The aim is to find, among 14 sheets that contain zirconium, one with an energy above the bulk of 0.56 J/m², within a tolerance of 0.01 J/m². The calculations use MACE-MPA-0+D3(BJ) in MACE 0.3.16 and are done one candidate at a time.

For each candidate, the mean nearest-neighbour distance from earlier calculations is as follows.

| candidate | form | mean nearest-neighbour distance (Å) |
|---|---|---|
| ZrHf4S10 | 2 layers | 2.536 |
| ZrHf2S6 | 2 layers | 2.539 |
| ZrSn2S6 | single layer | 2.580 |
| ZrHfS4 | 2 layers | 2.540 |
| CeZrS2O2 | single layer | 2.370 |
| ZrSeS | 5 layers | 2.603 |
| ZrBrN | single layer | 2.363 |
| ZrHf2TiBr4N4 | single layer | 2.283 |
| ZrAsBr | 2 layers | 2.696 |
| ZrTiI2N2 | single layer | 2.344 |
| ZrPtSe2S2 | 4 layers | 2.485 |
| Zr3Se2S4 | 2 layers | 2.581 |
| ZrS2 | 4 layers | 2.562 |
| Zr2Se3S | 2 layers | 2.624 |

The choice is guided by what earlier results show for sheets that contain zirconium: where the mean nearest-neighbour distance is larger, the energy above the bulk is mostly higher as well.

For the first candidate, ZrBrN, the energy above the bulk comes out as 0.21 J/m². The value lies below the target. The next candidate, ZrAsBr, has a larger mean nearest-neighbour distance of 2.696 Å and yields 0.56 J/m². This crystal meets the target of 0.56 J/m², and the search stops after two runs.